Calculations with PBEsol in VASP are carried out at several values of the pressure until the transverse speed of sound of InAs (zinc blende) lies within 0.005 km/s of 2.126 km/s. The available runs are limited to the settings 0, 1.5, 3 and 4.5 GPa.

The first calculation, at 1.5 GPa, yields 2.157 km/s.

The result lies above the target. To learn which way to go, a second calculation is made at 4.5 GPa, giving 2.089 km/s.

Linear estimation from the last two runs suggests 2.9 GPa. Taking the nearest available setting, 3 GPa, one obtains 2.124 km/s.

The result meets the target within the tolerance, and the search stops here, after three runs.

All runs are summarised in the table below, in chronological order.

```
pressure (GPa)  transverse speed of sound (km/s)
1.5                                        2.157
4.5                                        2.089
3                                          2.124
```